Here we search for the share of Rb replaced by Li that gives RbI (rock salt) a longitudinal speed of sound of 3.1 km/s, to within 0.1 km/s. The calculations are done with PET-OMAD-S, using UPET. Only the following settings are open to us for calculations: 0, 25, 75 and 100 %. Any answer must come from one of these.

The first run, at 25 %, gives 2.3 km/s. So far the value is too low. To learn which way to move, we need a second point, and we take it at 0 %. The result is 2.2 km/s. The result moved away from the target, so we reverse the direction and run at 100 %. It gives 3.1 km/s. This is within the tolerance, so we stop. In total the search needed three runs.